I want to know at which pressure the minimum direct gap of SrS (rock salt) reaches 3.331 eV, within 0.010 eV. I answer this with r2SCAN calculations in VASP. The available runs cover 0, 1.5, 3 and 6 GPa and nothing in between.

The run at 0 GPa comes out at 3.384 eV. My first run used a setting at one end of the available range, and the value came out too high. That left only the settings on one side. I ran 1.5 GPa next, and it gave 3.331 eV. This lies close enough to the target of 3.331 eV, and I stopped after two runs.